Which of 13 crystals that contain tin has a Young's modulus of 194.36 GPa, within 10.00 GPa? To answer this, the Young's modulus is computed with MACE-MPA-0+D3(BJ), using MACE, for one candidate at a time.

For each candidate, the mean nearest-neighbour distance has already been calculated. These values are given in the table that follows.

| candidate | mean nearest-neighbour distance (Å) |
|---|---|
| GeSn3Se3S5 (Pm) | 2.56 |
| HfSnSe2S2 (Cm) | 2.60 |
| GeSn2Se6 (C2/m) | 2.64 |
| CdCu2SnO4 (C2/m) | 1.93 |
| Si2GeSnO8 (Immm) | 1.83 |
| HfGeSn2O8 (P2/m) | 2.01 |
| SiGe2SnO8 (Pm) | 1.87 |
| Ce2SnO6 (P-3m1) | 2.26 |
| Zr2GeSnO8 (I-42m) | 1.96 |
| Zn4SiGeSn2O12 (R3) | 1.91 |
| HfSi2SnO8 (I-4m2) | 1.72 |
| Ba2TiSnO6 (Fm-3m) | 2.17 |
| Sr3HfSnO7 (I4mm) | 2.18 |

Among crystals that contain tin, a larger mean nearest-neighbour distance has mostly gone with a lower Young's modulus in earlier results, and the search makes use of this. For the first candidate, Ce2SnO6, the calculated Young's modulus is 179.33 GPa. The result lies below the target, so the search turns to Sr3HfSnO7, whose mean nearest-neighbour distance of 2.18 Å is smaller. Its calculated value is 196.78 GPa. This crystal meets the target of 194.36 GPa within the tolerance, and the search ends after two runs.